Which biaxial strain in the (0001) plane gives TiAlMoC (P-3m1) a mean nearest-neighbour distance of 2.282 Å, within 0.001 Å? We find out by calculation with PBEsol in the unnamed code. Runs are available only at 0, +1, +2 and +3 %.

We begin at 0 %. The result is 2.261 Å. So far the value is too low. We know that stretching a crystal usually moves its atoms apart. The search therefore moves to +2 %. The result is 2.275 Å. A linear estimate from the last two runs points to about +3.0 %. The closest setting we can use is +3 %. The result there is 2.282 Å. That result is close enough to the target of 2.282 Å. The search stops here.